Among 10 crystals that contain sulfur, one with a minimum direct gap of 1.4 eV, within 0.1 eV, is sought. Candidates are calculated one at a time with LDA in PySCF. The structures were relaxed beforehand with r2SCAN. Known values of mean atomic mass for the candidates:

| candidate | structure | mean atomic mass (u) |
|---|---|---|
| Pb3Se2S | Immm | 135.27 |
| Li2CdGeS4 | Pmn2_1 | 40.90 |
| AlAgS2 | P6_3/mmc | 49.74 |
| Pb2SeS | P4/nmm | 131.36 |
| IrSbS | P2_13 | 115.35 |
| AlAuS2 | P6_3/mmc | 72.02 |
| KInS2 | R-3m | 54.51 |
| Cd3SeS2 | Cmc2_1 | 80.05 |
| Pb2SeS | P4/mmm | 131.36 |
| K4HfCS6 | Imm2 | 44.94 |

The choice is guided by earlier results for crystals that contain sulfur: where the mean atomic mass is higher, values of minimum direct gap are mostly lower.

1. The search starts with Pb2SeS (P4/mmm): 0.2 eV.
2. That is too low, so a crystal with a lower mean atomic mass comes next: AlAuS2, with 72.02 u. It gives 1.8 eV.
3. The last two results, joined by a straight line, suggest a mean atomic mass of about 86.86 u. Among the rest, Cd3SeS2 (80.05 u) is nearest. It gives 0.7 eV.

No untried candidate has a mean atomic mass between 72.02 u and 80.05 u, the range indicated by the results and the search rule. The search therefore ends without a hit. Of the crystals tried, AlAuS2 came closest, at 1.8 eV.